**Which of the crystals of space group I-4m2 that contain phosphorus has the desired density?**

Calculations with PBEsol+D3 in SIESTA 5.4.2 are used to identify which of 8 crystals of space group I-4m2 that contain phosphorus reaches a density of 5.190 g/cm³, within 0.050 g/cm³, by taking the candidates one at a time. The mean atomic mass is already known for every candidate, and the table below lists it.

| candidate | mean atomic mass (u) |
|---|---|
| Al2InAsP2 | 50.9 |
| Ga3In2P5 | 59.4 |
| Al3As2P | 43.6 |
| In3AsP2 | 80.2 |
| Ga3P2N | 47.5 |
| Ga3As2P | 65.0 |
| Ga3SbP2 | 65.5 |
| GaInSbP | 84.3 |

Earlier results for crystals of space group I-4m2 that contain phosphorus show that those with a higher mean atomic mass mostly have a higher density as well. This trend guides the choice of which candidate to try next.

Our first calculation is for Al2InAsP2, and it returns a density of 3.707 g/cm³. That result is too low, so a crystal with a higher mean atomic mass comes next: GaInSbP, whose mean atomic mass is 84.3 u. It gives 5.201 g/cm³. Because this result meets the target of 5.190 g/cm³ within the tolerance, this crystal is the one the search was after.